The aim is to find the pressure at which the maximum zone-centre phonon frequency without LO shift of Cd4Te2SeS (Pm) reaches 280.72 cm⁻¹, within 3.00 cm⁻¹. This is determined with PBEsol calculations in the unnamed code. Runs are available at 0, 1, 2 and 4 GPa and at no intermediate or further settings.

The first run, at 0 GPa, gives 258.50 cm⁻¹.

The first run used a setting at one end of the available range, and the result was too low. Only settings on one side are therefore left, and 2 GPa was run next. It gave 274.14 cm⁻¹.

The direction was right, but a larger step is needed. At 4 GPa, the result is 288.11 cm⁻¹.

The results for the neighbouring settings 2 GPa and 4 GPa enclose 280.72 cm⁻¹, but both miss it by more than the tolerance. The search therefore finds no suitable setting. The closest value is 274.14 cm⁻¹ for 2 GPa, and a straight line between the two results gives about 2.9 GPa.